We look for a density of states near the Fermi level of 1.2 states/eV per atom, within 0.1 states/eV per atom, among 12 films that contain scandium, calculating one candidate at a time with PBE in the unnamed code.

From earlier calculations we already know the mean nearest-neighbour distance for each candidate:

| candidate | crystal structure | film | mean nearest-neighbour distance (Å) |
|---|---|---|---|
| La2ScTaTe2(100) | – | 9 Å, Ta at the surface | 2.918 |
| Sc2Ta2GaAs(110) | F222 | 9.1 Å | 2.744 |
| YScPb(100) | I4/mmm | 4.5 Å | 3.061 |
| La2ScNbTe2(100) | – | 9 Å, Nb at the surface | 2.924 |
| NaY2ScS4(010) | C2/m | 9.7 Å | 2.631 |
| ScNbSi2(010) | Pmc2_1 | 15.6 Å | 2.536 |
| ScNb2VB4(010) | Amm2 | 5.0 Å | 2.035 |
| LaScTe(100) | P4/nmm | 4.4 Å | 3.127 |
| ScTaCo2(110) | P4/mmm | 6.5 Å | 2.552 |
| ScTaFeCo(110) | P4mm | 4.3 Å | 2.439 |
| Sc4V3In2N9(10-10) | – | 8 Å, In at the surface | 2.040 |
| ScZrHf2Si4(100) | – | 11 Å, Sc at the surface | 2.608 |

We can use a trend from earlier results: in films that contain scandium, a larger mean nearest-neighbour distance usually comes with a higher density of states near the Fermi level. The calculation for Sc2Ta2GaAs(110), the first candidate, gives 0.6 states/eV per atom. The result is below the target, so we move to a larger mean nearest-neighbour distance. The crystal LaScTe(100), at 3.127 Å, gives 1.7 states/eV per atom. Fitting a straight line to the last two points suggests a mean nearest-neighbour distance of about 2.953 Å. The candidate closest to that is La2ScNbTe2(100) (2.924 Å): 1.2 states/eV per atom. That matches 1.2 states/eV per atom closely enough, and we have found our crystal.